Screening crystals that contain vanadium by density

Question: which of 12 crystals that contain vanadium has a density of 5.856 g/cm³, within 0.200 g/cm³? We calculate the density with SevenNet-0 in SevenNet 0.13.0, one candidate at a time.

Each candidate with its mean atomic mass, which we already have:

```
candidate,structure,mean atomic mass (u)
ZrTaVN3,P-6,61
V3B2,P4/mbm,35
HfVW,Imma,138
HfVSe4,Pc,91
TaVSi4,C2/m,57
ZrV,CsCl type,71
TiVWN3,P3m1,54
VW3Si8,Immm,69
HfTaVN3,P-6,75
Li2NbVO6,R-3,25
ScVMnOs,F-43m,85
ZrNbV2N4,P4/mmm,43
```

Among crystals that contain vanadium, a higher mean atomic mass has mostly gone with a higher density in earlier results, so the search uses that.

We start with ScVMnOs, which gives 9.575 g/cm³. Above target. Next is ZrNbV2N4, with a lower mean atomic mass of 43 u. Result: 6.820 g/cm³. A straight line through the last two results puts the target at a mean atomic mass of about 28 u. Of the candidates left, Li2NbVO6 comes nearest, at 25 u, and gives 4.089 g/cm³. The last two results, on a straight line, point to a mean atomic mass of about 37 u. V3B2 is closest with 35 u and gives 5.828 g/cm³. That fits, so the search stops with this crystal after four runs.